Calculations with LAK in VASP 6.6.1 were performed for one candidate at a time, in order to identify among 10 crystals of three elements one whose minimum direct gap is 2.46 eV, within 0.20 eV. Prior to these calculations, the structures were relaxed with r2SCAN.

The mean atomic mass of each candidate is already known and is listed below.

```
candidate	mean atomic mass (u)
Li5Cl2F3 (R-3m)	16
Y5GaN6 (Amm2)	50
SnPb2S3 (I4/mmm)	105
AlHO2 (Pmn2_1)	15
SiSn3O8 (C2/m)	43
GaInP2 (P3m1)	62
HfGeO4 (Pmmn)	53
Zn2BeS3 (P3m1)	39
ScAlN2 (Cm)	25
TiRuO3 (R3c)	39
```

For crystals of three elements, earlier results indicate that the minimum direct gap is mostly smaller where the mean atomic mass is higher. This was taken into account when the candidates were chosen. The search was begun with Y5GaN6, for which 1.31 eV was obtained. A crystal with a lower mean atomic mass was needed after this low value, and Zn2BeS3, at 39 u, was calculated, giving 3.94 eV. The two most recent results, joined by a straight line, point to a mean atomic mass of roughly 45 u. SiSn3O8, with 43 u, is the nearest remaining candidate, and its calculation gave 2.48 eV. The result matches the target of 2.46 eV, and the search among the crystals was ended.